My goal was to find, among 9 crystals of space group R-3m that contain tellurium, one whose Young's modulus comes to 37.89 GPa within 0.40 GPa. I ran PET-OMat-S+D3(BJ) calculations in UPET for one candidate at a time. Here is the volume per atom for each candidate, taken from earlier calculations:

| candidate | volume per atom (Å³) |
|---|---|
| As2Te2S | 24.800 |
| Bi2Te3 | 33.847 |
| MnBi2Te2Se2 | 28.362 |
| Bi3SbTe6 | 33.411 |
| Sb4Te5Se | 30.589 |
| CsPt2Te3 | 32.066 |
| Sb2Te3 | 31.931 |
| BiSb3Te6 | 32.538 |
| Bi2TeS2 | 28.018 |

Earlier results for crystals of space group R-3m that contain tellurium show that those with a larger volume per atom mostly have a lower Young's modulus, so I used that to guide my choice.

1. I started with MnBi2Te2Se2, whose Young's modulus came out at 46.57 GPa.
2. That was too high. I tried Sb2Te3 next, with a volume per atom of 31.931 Å³, which is larger, and found 38.05 GPa.

That makes this the crystal I was after, matching 37.89 GPa closely enough.